Screening crystals of four elements by maximum atomic spin moment

We search 11 crystals of four elements for a maximum atomic spin moment of 0.320 μB, within 0.060 μB, using PBEsol calculations in FLEUR, one candidate after another. Structures were not relaxed with the method used here but earlier, with PBE. The table below lists the density of states near the Fermi level of every candidate, taken from earlier calculations.

```
candidate,structure,DOS within 0.2 eV of the Fermi level (states/eV per atom)
Ba2CoMoO6,Fm-3m,0.5
GdZnHgPt,F-43m,0.6
MnCoNiSi,F-43m,0.9
K2LiFeH6,P4/mmm,0.5
LiTiPbH6,F-43m,0.4
K2FeCuH6,P4/mmm,0.4
Mn2ZnAl4Ni,Pmmm,0.4
MnFe2Co2Ni,P4/mmm,0.9
MnCoNiSn,F-43m,0.9
MnCoNiGe,F-43m,0.9
Mn6GaPbC2,P4/mmm,0.8
```

In earlier results for crystals of four elements, crystals with a higher density of states near the Fermi level mostly show a larger maximum atomic spin moment. That is the rule used here to select candidates.

First, MnCoNiSn is calculated, giving 3.377 μB. That is too high, so the next candidate should have a lower density of states near the Fermi level: Ba2CoMoO6, with 0.5 states/eV per atom. It gives 2.635 μB. Too high. A lower density of states near the Fermi level is needed, so LiTiPbH6 (0.4 states/eV per atom) is next, giving 0.289 μB. Since the result lies within the tolerance, the search is over and this crystal is the one sought.